## Crystals of space group Pm: looking for a chosen lattice parameter a

The question now is which of 11 crystals of space group Pm has a lattice parameter a of 5.963 Å, to within 0.020 Å. I calculate the lattice parameter a with Tersoff in LAMMPS 22 Jul 2025, one candidate at a time.

Each candidate comes with a known mean atomic mass, given in this table.

```
candidate  mean atomic mass (u)
Si3Ge5                    55.93
SiGe15                    69.85
Si7Ge9                    53.14
Si13Ge3                   36.44
Si5Ge3                    44.79
Si9Ge7                    47.57
Si11Ge5                   42.01
Si7C                      26.08
Si11C                     26.75
Si5Ge                     35.51
Si3Ge                     39.22
```

Earlier results for crystals of space group Pm show that those with a higher mean atomic mass mostly have a larger lattice parameter a. I use this to guide my choice. The first candidate is Si7Ge9. It gives 6.803 Å. That is too high, so I turn to a crystal with a lower mean atomic mass: Si11C, at 26.75 u. It gives 6.443 Å. The result is too high. The next candidate should have a lower mean atomic mass, so I take Si7C, with 26.08 u, and obtain 5.965 Å. The result lies within the tolerance of the target, which makes this the crystal I wanted.